For a set of 14 crystals that contain yttrium, a candidate with an elastic constant C33 of 164.4 GPa, within 10.0 GPa, was sought. The calculations were performed with UPET and PET-OMat-S+D3(BJ), one candidate at a time. The following table lists the candidates together with their volume per atom, taken from earlier calculations.

```
candidate         volume per atom (Å³)
YScN2 (P4/mmm)                  12.901
YAgTeSe (R3m)                   25.512
Y2Sc3N5 (I4/mmm)                12.581
YAlN2 (P4/mmm)                  11.932
YInN2 (P-4m2)                   16.888
YSc4Al2N7 (R3m)                 10.797
Y2ScGaN4 (R3m)                  12.347
Y2In3N5 (R-3m)                  13.365
Y2ScAlN4 (R3m)                  12.019
YScGaN3 (P3m1)                  11.681
YScB2S6 (R-3)                   20.081
YGaN2 (P-4m2)                   14.610
Y2Sc3N5 (R-3m)                  12.469
YInN2 (I4_1/amd)                13.633
```

The choice of the next candidate was based on earlier results for crystals that contain yttrium, according to which a larger volume per atom is mostly accompanied by a lower elastic constant C33.

The search was started with Y2ScAlN4, giving 391.1 GPa. Since the value exceeded the target, YScB2S6, with a larger volume per atom of 20.081 Å³, was calculated next, yielding 80.8 GPa. According to a linear estimate, the target corresponded to a volume per atom of about 17.909 Å³. The next candidate was YInN2 (P-4m2) (16.888 Å³), which gave 128.8 GPa. A straight line through the last two results put the target at a volume per atom of about 14.520 Å³. Of the candidates left, YGaN2 came nearest, at 14.610 Å³, and gave 171.1 GPa. This crystal matches the target of 164.4 GPa within the tolerance and was accordingly taken as the result of the search.